**Screening films with (11-20) faces for a target surface energy**

For 12 films with (11-20) faces, the aim is to find one with a surface energy of 0.830 J/m² (tolerance 0.090 J/m²). The surface energy was obtained one candidate at a time, using PBEsol in CP2K. Earlier calculations provide mean nearest-neighbour distance for all candidates, as summarised below.

```
candidate	crystal structure	film	mean nearest-neighbour distance (Å)
MoP(11-20)	WC type	8.0 Å	2.414
CoNiSi4(11-20)	R-3m	7.5 Å	2.307
PdTe(11-20)	NiAs type	6.2 Å	2.703
NbVCO(11-20)	R3m	9.1 Å	2.010
NiAs(11-20)	NiAs type	11.0 Å	2.373
SnPbSeS(11-20)	R3m	6.4 Å	2.666
Ca2BrN(11-20)	R-3m	5.5 Å	2.463
SiSn(11-20)	NiAs type	3.8 Å	2.780
Tl3IBr2(11-20)	P-6m2	4.5 Å	3.123
CdSe(11-20)	NiAs type	10.2 Å	2.701
Si2GeC(11-20)	R3m	6.8 Å	2.013
PtTeSe(11-20)	P3m1	5.9 Å	2.524
```

Among films with (11-20) faces, surface energy mostly falls as mean nearest-neighbour distance rises according to earlier results. This trend was used to pick the next candidate.

Starting with Ca2BrN(11-20), a value of 1.003 J/m² is found.

Too high a value is obtained, so the search moves to a larger mean nearest-neighbour distance. PtTeSe(11-20), at 2.524 Å, gives 0.872 J/m².

The search therefore stops here, since this is the crystal that was sought.